This search concerned the pressure needed for CaCdCo4O8 (F-43m) to reach a volume per atom of 10.063 Å³, within 0.060 Å³. The volume per atom was calculated with MACE-MPA-0, using MACE 0.3.16. The calculations were restricted to the settings 0, 5, 10 and 20 GPa, and no other values were accessible.

The first value obtained, at 0 GPa, was 11.169 Å³. Because pressure lowers the volume per atom, and the value obtained so far was too high, the appropriate next setting was 10 GPa. It gave 10.480 Å³. A straight line through the last two runs reached the target at about 16.1 GPa. The nearest available setting was 20 GPa, which gave 10.054 Å³. This met the target within the tolerance, which concluded the search.